Searching among crystals that contain aluminium for a target effective hole mass

Which of 15 crystals that contain aluminium has an effective hole mass of 0.46 mₑ, to within 0.05 mₑ? To answer this, the effective hole mass is calculated with AM05 in SIESTA for one candidate at a time. The crystal structures had been relaxed beforehand with r2SCAN. The candidates, together with their minimum direct gaps from earlier calculations, are listed below.

| candidate | structure | minimum direct gap (eV) |
|---|---|---|
| GaAlAs2 | Pmc2_1 | 1.16 |
| SrTiAl2O6 | R32 | 1.96 |
| Sr2NbAlO6 | P4/mmm | 1.03 |
| AlInAg2Te4 | I-4 | 0.68 |
| La2LuAlO6 | P-6m2 | 3.54 |
| NbAlSn2O6 | Amm2 | 1.52 |
| NbAlPb2O6 | Amm2 | 1.44 |
| YScAlN3 | Imm2 | 1.01 |
| GaAlP2 | Pmc2_1 | 1.59 |
| La2AlBiO6 | P-6m2 | 2.83 |
| AlGaB2N4 | R3m | 3.73 |
| AlGa4P5 | R3m | 1.83 |
| ScAlGaInAs4 | Pm | 0.70 |
| GaAlSb2 | Pmc2_1 | 0.58 |
| Zn6Al3GaO12 | Cm | 1.70 |

Among crystals that contain aluminium, a larger minimum direct gap has in earlier results mostly gone together with a larger effective hole mass. The search draws on this tendency. The first calculation, for SrTiAl2O6, gives an effective hole mass of 1.29 mₑ. This result is too high, so a crystal with a smaller minimum direct gap is taken next: GaAlSb2, with a minimum direct gap of 0.58 eV. It gives 0.11 mₑ. A linear estimate from the last two results suggests a minimum direct gap of roughly 0.99 eV. Among the candidates left, YScAlN3 (1.01 eV) is nearest, and its calculation yields 0.38 mₑ. A straight line through the preceding two results meets the target at a minimum direct gap of approximately 1.14 eV. The candidate closest to this is GaAlAs2, with 1.16 eV, and it yields 0.20 mₑ. For GaAlAs2, the value departs from the target rather than approaching it. This shows that the minimum direct gap is not all that matters, and further candidates are considered. Being too low, this value points to a crystal with a larger minimum direct gap. NbAlSn2O6, with 1.52 eV, is calculated next and gives 0.51 mₑ. This crystal is therefore the one sought, and the search ends.